What pressure brings the density of AlNi2Cu4Pt (R-3m) to 10.25 g/cm³? We accept anything within 0.04 g/cm³ and find it with EAM calculations in LAMMPS. The list of possible settings is short: 0, 3, 6 and 12 GPa. Nothing outside that list can be run.

We begin at 0 GPa, which gives 10.02 g/cm³. The value so far is too low. We know that pressure raises the density, so the next setting should be on the side this points to. That is 6 GPa, and it gives 10.49 g/cm³. Putting a straight line through the last two results puts the target at roughly 2.9 GPa. The closest setting is 3 GPa, and there we get 10.27 g/cm³. This result is close enough to the target of 10.25 g/cm³, which ends the search.